Search over strain along [010] under uniaxial stress for Ta2NbN3 (Pmm2). Goal: volume per atom 11.80 Å³ ± 0.01 Å³. Each run uses PET-OMat-S in UPET. Runs are available only at 0, +1, +2 and +3 %.

At +1 % the result is 11.70 Å³. Current result: too low. Because stretching a crystal usually gives it more volume, the search moves to +2 %. Result: 11.75 Å³. By a linear estimate the target lies at about +3.0 %. The next run is at the nearest available setting, +3 %: 11.80 Å³. This meets the target of 11.80 Å³ within tolerance, so no further runs are needed.